At what share of Zn replaced by Cd does the mean nearest-neighbour distance of HgZnTe2 (Cm) reach 2.753 Å, within 0.007 Å? This is determined by calculations with r2SCAN in GPAW. Runs can be carried out at the following settings only: 0, 33.3, 66.7 and 100 %.

The first run, at 0 %, gives 2.689 Å.
Since the first run was made at an extreme setting and returned a value that was too low, the search can continue in one direction only. The next run used 66.7 % and gave 2.756 Å.
This value meets the tolerance, and no further runs are needed.